## Effect of pressure on the density of NaYS2 (R-3m)

The pressure is varied until the calculated density of NaYS2 (R-3m) comes within 0.006 g/cm³ of 3.475 g/cm³. All runs use LDA in SIESTA. No settings other than 0, 0.5, 1 and 2 GPa are accessible to calculation.

The search begins at 0 GPa, where the result is 3.442 g/cm³. At this stage the result was too low. It is known that pressure raises the density. Accordingly, the search moved to 0.5 GPa, where the calculated value was 3.473 g/cm³. This result lies within the tolerance, and the search ended.